For BaTiO3 (Amm2), the pressure is varied until the band gap equals 2.301 eV within 0.009 eV. All runs use rSCAN in GPAW 26.7.0. Structures were relaxed beforehand with PBEsol, not with the method used here. Calculations are possible at 0, 2.5, 5 and 10 GPa and at no other setting.

The search begins at 0 GPa, which gives 2.487 eV.

An extreme setting was used first and produced a result above the target. Only one side of the range is left to search. 5 GPa gave 2.366 eV.

A straight line through the two latest results meets the target at about 7.7 GPa. The setting 10 GPa is taken as nearest and gives 2.305 eV.

This is within the tolerance of the target, and the search ends.